For SrC2 (I4/mmm), the strain along [110] under uniaxial stress is varied until the calculated transverse strain equals 0.13 % within 0.03 %. All runs use r2SCAN in GPAW. Calculations are available only at the settings -2, -1, +1 and +2 %.

Starting at +1 %, the calculation produces −0.12 %. It is established that a crystal that is stretched in one direction usually shrinks across it. Since the value so far is too low, the search moved to −1 %, where the calculation gave 0.13 %. Since this value is within the tolerance of the target value, no further runs are needed.